Goal: a density of 8.49 g/cm³ for La2In8Ir (P4/mmm), within 0.01 g/cm³, by tuning the strain along [110] under uniaxial stress. Calculations: PET-MAD-S 1.6 in UPET. I can only run the calculations at -2, -1, 0, +1 and +2 %.

At 0 % the result is 8.41 g/cm³. The current value is too low, and stretching a crystal usually lowers its density. That points me to -2 %, which came out at 8.49 g/cm³. Good enough: the result is within tolerance, and I made two runs in total.